At which share of Zn replaced by Mg does the Young's modulus of LaZn (CsCl type) reach 64 GPa, within 1 GPa? I ran PBE calculations in the unnamed plane-wave code to find out. The settings we could run are 0, 25, 50, 75 and 100 %. Nothing in between was computed.

Run 1 at 50 % comes out at 56 GPa. Below target. To see which way to go, the next run is at 75 %, with 54 GPa. The result got worse, so the next run is on the other side, at 0 %, with 64 GPa. Close enough to the target of 64 GPa. Done after three runs.